Which uniaxial strain along z brings the pressure of Cu2ZnSnS4 (I-4) to 1.6 GPa, within 0.1 GPa? Calculations with PBE in the unnamed plane-wave code can answer this. It should be said that the calculations are restricted to -3, -2.25, -1.5 and −0.75 %.

At −3 %, the calculation gives 2.2 GPa.

Because stretching a crystal lowers the pressure in it, and the current value is too high, the appropriate next step is −2.25 %. The run there gives 1.6 GPa. This agrees with 1.6 GPa within the tolerance, so no further runs are needed.